Search for the biaxial strain in the (110) plane that yields a target minimum direct gap in TiO2 (rutile)

For TiO2 (rutile), the biaxial strain in the (110) plane yielding a minimum direct gap of 3.27 eV to within 0.01 eV is sought. HSEsol calculations with VASP are used for this purpose. The crystal structures had been relaxed beforehand with PBE. Runs could be performed at -1.2, 0, +1.2 and +2.4 % only.

The search is started at 0 %, where 3.22 eV is obtained. Since the value is too low and its dependence on the setting is not yet known, a run at +2.4 % is added, giving 3.14 eV.

A straight line through the last two runs reaches the target at about -1.5 %. The nearest available setting, -1.2 %, gives 3.26 eV. This result is within the tolerance, so the search was concluded.

Every run is reported in the table below in the order in which it was made.

```
strain (%)  minimum direct gap (eV)
0                              3.22
2.4                            3.14
-1.2                           3.26
```